The biaxial strain in the (010) plane that gives AlGa4P5 (Imm2) a chosen minimum direct gap

The search varies the biaxial strain in the (010) plane until the minimum direct gap of AlGa4P5 (Imm2) matches 2.365 eV within 0.010 eV, using HSE06@PBE in GPAW 26.7.0. The crystal structures come from an earlier relaxation with a different method, PBE. Runs are possible at -1.5, -1, -0.5 and 0 % only.

The first run, at 0 %, gives 2.426 eV. The first result, from a setting at the end of the range, lies above the target. The remaining settings all lie on one side, and the search picks -0.5 % from them. This run returns 2.367 eV. This lies within the tolerance, so the search stops here.